### Target net spin moment per atom within crystals of space group Cmmm

The task is to find, among 10 crystals of space group Cmmm, one whose net spin moment per atom is 2.2 μB within 0.1 μB. Calculations use rSCAN in VASP, one crystal at a time. Before these calculations, each structure was relaxed with PBE.

The table lists the density of states near the Fermi level of every candidate, taken from earlier calculations.

| candidate | DOS within 0.2 eV of the Fermi level (states/eV per atom) |
|---|---|
| CrCoCl2F2 | 0.6 |
| Co3Rh | 0.9 |
| Fe3Co2Pt | 0.7 |
| FeCoPt2 | 0.6 |
| FeCoNi2 | 0.6 |
| VCrO4 | 0.3 |
| TiTaO4 | 0.5 |
| FeCoPd2 | 0.7 |
| Fe3Co2Pd | 0.8 |
| NbRuO4 | 0.4 |

Guide for crystals of space group Cmmm, from earlier results: a higher density of states near the Fermi level mostly comes with a larger net spin moment per atom. The search starts with VCrO4, which gives 0.5 μB. That is too low, so a crystal with a higher density of states near the Fermi level is next: Fe3Co2Pt, at 0.7 states/eV per atom. It gives 2.2 μB. This is the crystal that was sought, and the search ends.